## Search among crystals of space group P-3m1 that contain chlorine for a given band gap

The search is for a crystal among 9 crystals of space group P-3m1 that contain chlorine whose band gap is 2.12 eV within 0.10 eV. Calculations with PBEsol in Quantum ESPRESSO are done for one candidate at a time. From earlier calculations, volume per atom is available for every candidate and is given in the table below.

```json
[
  {"candidate": "Cs2RbCl3", "volume per atom (Å³)": 32.287},
  {"candidate": "Li6NCl3", "volume per atom (Å³)": 13.899},
  {"candidate": "Cs2ScCuCl6", "volume per atom (Å³)": 26.736},
  {"candidate": "CsRbCl2", "volume per atom (Å³)": 37.742},
  {"candidate": "K2NaCl3", "volume per atom (Å³)": 27.264},
  {"candidate": "Cs2ScAgCl6", "volume per atom (Å³)": 28.625},
  {"candidate": "RbAgCl2", "volume per atom (Å³)": 26.213},
  {"candidate": "Cs2ScAuCl6", "volume per atom (Å³)": 28.438},
  {"candidate": "Rb2CuSbCl6", "volume per atom (Å³)": 26.997}
]
```

Among crystals of space group P-3m1 that contain chlorine, volume per atom and band gap mostly rise together according to earlier results. This trend was used to pick the next candidate.

The first candidate is Cs2ScAgCl6, for which a band gap of 2.78 eV is obtained.

This is too high, so a crystal with a smaller volume per atom is taken next: RbAgCl2, with a volume per atom of 26.213 Å³. It gives 2.42 eV.

To bring the result down, Li6NCl3 was tried, having a smaller volume per atom of 13.899 Å³. It gives 2.07 eV.

The search therefore stops here, since this is the crystal that was sought.